# Control of the shortest interatomic distance of Sn (diamond) by the biaxial strain in the plane normal to [001]

The aim is to find the biaxial strain in the plane normal to [001] that brings the shortest interatomic distance of Sn (diamond) to 2.837 Å within 0.002 Å. We calculate this with r2SCAN in the unnamed code. We compute this quantity only at -2.6, -1.84, -0.73, 0 and +1.17 %.

We start at 0 % and obtain 2.844 Å. Because stretching a crystal usually moves its atoms apart and the present value is too high, we choose -0.73 % as the next setting. It gives 2.837 Å. This result lies within the tolerance, and the search ends.